Here the search runs over 11 crystals of space group Pbcn. The aim is a Young's modulus of 225.09 GPa, within 8.00 GPa, and each candidate is calculated separately with MACE-MPA-0 in MACE 0.3.16.

Earlier calculations give the mean nearest-neighbour distance of every candidate. These values are collected in the following table.

| candidate | mean nearest-neighbour distance (Å) |
|---|---|
| Y2O3 | 2.25 |
| Al2O3 | 1.87 |
| Sc2O3 | 2.08 |
| SnO2 | 2.06 |
| Y2S3 | 2.71 |
| ScTaO4 | 1.98 |
| Ga2O3 | 1.96 |
| NbAlO4 | 1.90 |
| YTaO4 | 2.00 |
| ZnTe2O5 | 1.94 |
| In2O3 | 2.17 |

Earlier results for crystals of space group Pbcn show that those with a larger mean nearest-neighbour distance mostly have a lower Young's modulus. This guides the choice of the next candidate. The search starts with Y2O3. Its Young's modulus is 164.29 GPa. To bring the value up, we move to a smaller mean nearest-neighbour distance and take Sc2O3, at 2.08 Å. The calculation gives 225.25 GPa. This crystal is therefore the one we were looking for.